Our question: which of 12 crystals that contain tungsten has a density of states near the Fermi level of 0.946 states/eV per atom, within 0.030 states/eV per atom? We calculate the density of states near the Fermi level for one candidate at a time, with PBEsol in VASP. We already know the volume per atom of every candidate from earlier calculations. Here they are.

```
candidate  structure  volume per atom (Å³)
TiW2          I4/mmm                  15.6
TaWMo2P4        P3m1                  16.0
WMoSi3Ge        Amm2                  13.7
TaV2W        Heusler                  14.7
CrWSi4          C2/m                  12.6
WSb2            Pnnm                  22.6
Ir2W            Cmcm                  14.5
TaWSi2Ge2       P4mm                  14.6
ZnCdW2O6         R32                  11.1
TiWSi          P-62m                  14.8
TaWAs2          Pmm2                  16.5
HfTa3WC5        Imm2                  11.0
```

In earlier results for crystals that contain tungsten, volume per atom and density of states near the Fermi level mostly rise together. So we pick candidates by their volume per atom.

Candidate one is ZnCdW2O6, with a result of 0.397 states/eV per atom.

Since the value is too low, a crystal with a larger volume per atom is chosen next. This is TiW2, with 15.6 Å³, and it gives 0.941 states/eV per atom.

This crystal is the one we were looking for.